## Finding the strain along [0001] under uniaxial stress that gives Sc (hcp) its target phonon-limited resistivity at 300 K

The question for Sc (hcp) is at which strain along [0001] under uniaxial stress its phonon-limited resistivity at 300 K reaches 38.1 μΩ cm, within 0.4 μΩ cm. We answer it with PBEsol calculations in the unnamed plane-wave code. For this study, runs are limited to -4.5, -3, -1.5 and 0 %, with nothing in between.

The first run, at 0 %, gives 41.5 μΩ cm. Too high at the very first setting, which was already at the edge of the range. So the search can only continue on one side, and -1.5 % is the next stop. It returns 38.1 μΩ cm. The search ends here, since this is within the tolerance. Total: two runs.